### Strain along [0001] under uniaxial stress required for a given mean nearest-neighbour distance of Ti4WC5 (R-3m)

This section determines, by PBEsol calculations in Quantum ESPRESSO, the strain along [0001] under uniaxial stress that brings the mean nearest-neighbour distance of Ti4WC5 (R-3m) to 2.151 Å within 0.001 Å. Calculations are available only at the following settings: -1, 0, +1 and +2 %.

At 0 % the calculation yields 2.145 Å. The current result is too low, and stretching a crystal usually moves its atoms apart. The search therefore moves to +1 %. Result: 2.148 Å.

Assuming a straight line through the last two results, the target lies near +2.0 %. The run is made at the closest available setting, +2 %, and gives 2.151 Å. The result lies within the tolerance, so the search ends here.